Using GPAW with PBE, we go through 17 crystals that contain oxygen, one at a time, to find a band gap of 4.1 eV within 0.2 eV. We took structures that had already been relaxed with PBEsol.

We already have the mean atomic mass for all candidates, as listed below.

| candidate | mean atomic mass (u) |
|---|---|
| Hf3GeO8 (R3m) | 61 |
| SrTi2PbO6 (Imm2) | 49 |
| IrWO4 (P2_1/c) | 73 |
| Sr2ZrHfO6 (Pmna) | 54 |
| Sr3SnO (Pm-3m) | 80 |
| Li2TaNbO6 (Pmm2) | 38 |
| BaTi2SnO6 (Fm-3m) | 45 |
| BaRuO3 (cubic perovskite) | 57 |
| Ca12BiSb3P2O3 (Fmm2) | 55 |
| SnSiO4 (I4_1md) | 35 |
| Hf2TiSiO8 (I-4m2) | 47 |
| Al3As2PO12 (C2) | 25 |
| TiSiO4 (P6_3mc) | 23 |
| LuPO4 (P2_1/c) | 45 |
| Zr2HfTiO8 (P-4m2) | 45 |
| BaTaO3 (cubic perovskite) | 73 |
| TaSnPb2O6 (P4/mmm) | 81 |

Earlier results give us a hint for crystals that contain oxygen. Those whose mean atomic mass is higher mostly have a band gap that is smaller, so we pick candidates with that in mind.

First up is Li2TaNbO6. Its band gap is 1.9 eV. The value falls short, so we look for a lower mean atomic mass. TiSiO4 has 23 u and gives 4.1 eV. With this result within the tolerance, we have found our crystal after two runs in total.